The runs below seek the strain along [110] under uniaxial stress at which FeCo (CsCl type) has a maximum zone-centre phonon frequency without LO shift of 255.95 cm⁻¹, within 0.80 cm⁻¹. All of them were carried out with PBE in VASP. Runs can be carried out at -3, -2, -1 and 0 % and at no other settings.

The search begins at -2 %, where the result is 250.54 cm⁻¹.

Being too low, this first value calls for a second run to find the direction. At -1 % the result is 245.27 cm⁻¹.

According to a linear estimate based on the last two runs, the target is reached at about -3.0 %. The nearest available setting is -3 %, where the result is 255.46 cm⁻¹.

The result falls within the tolerance around the target 255.95 cm⁻¹, which ended the search after three runs.